Finding the biaxial strain in the (110) plane that gives Cd3Pb3Se4S2 (P4mm) the wanted strain normal to the plane

At which biaxial strain in the (110) plane does the strain normal to the plane of Cd3Pb3Se4S2 (P4mm) reach 0.27 %, within 0.06 %? We answer this with PET-OMat-S calculations in UPET 0.3.1. Only -1.6, -0.8, +0.8 and +1.6 % are available as settings for the runs.

We begin with -1.6 %, which gives 0.63 %. With the value too high, we turn to +0.8 %, because a crystal that is stretched in a plane usually gets thinner across it. This run gives -0.28 %. From the last two runs, a linear estimate gives about -0.65 %. The nearest setting we can use is -0.8 %, and it gives 0.31 %. That is close enough to the target of 0.27 %, and the search ends.